The question is which of 13 crystals of space group Imm2 reaches a longitudinal speed of sound of 8.1 km/s, with a tolerance of 0.2 km/s. PBEsol calculations in the unnamed code test one candidate at a time.

Earlier calculations supply the mean nearest-neighbour distance for all candidates, which are listed here.

```
candidate   mean nearest-neighbour distance (Å)
Zn4CdTeSe4                                2.487
GaIn4Sb2P3                                2.591
ZrTiNbN3                                  2.157
Ag2GeTeS2                                 2.380
GaIn2Bi3                                  2.798
ZrTiVN3                                   2.092
Al2In3As5                                 2.509
HfTaWC3                                   2.207
NaLi2C3                                   1.781
NaLi3Cu4O4                                1.889
Zn5TeSe2S2                                2.409
Mg2Zn2CdS5                                2.394
ScGa2N3                                   1.970
```

Among crystals of space group Imm2, a larger mean nearest-neighbour distance mostly goes with a lower longitudinal speed of sound, according to earlier results. The choice of candidate follows this.

The first calculation, for ZrTiNbN3, gives 8.4 km/s. That lies above the target. Choosing a larger mean nearest-neighbour distance leads to Ag2GeTeS2, at 2.380 Å, which gives 3.8 km/s. By a straight line through the last two results, the target lies at a mean nearest-neighbour distance of roughly 2.172 Å. Next is HfTaWC3 (2.207 Å), with a result of 6.5 km/s. The results and the rule behind the search point to a mean nearest-neighbour distance between 2.157 Å and 2.207 Å, and none of the untried candidates lies within that range. Of the crystals computed in three runs, ZrTiNbN3 came closest, at 8.4 km/s.